The in-plane stress of LaAuGe (P6_3mc) depends on the biaxial strain in the (0001) plane. We look for the biaxial strain in the (0001) plane at which it equals -2.405 GPa, within 0.200 GPa. All runs use r2SCAN+SOC in the unnamed code. The allowed settings are -1.5, -0.75, +0.75 and +1.5 %, and no others.

A first calculation at -0.75 % yields -1.140 GPa.
Physics helps here: more stretching needs more tensile stress. The current value is too high. So we move to -1.5 %. Its result is -2.485 GPa.
The result agrees with the target -2.405 GPa within the tolerance. We stop after two runs.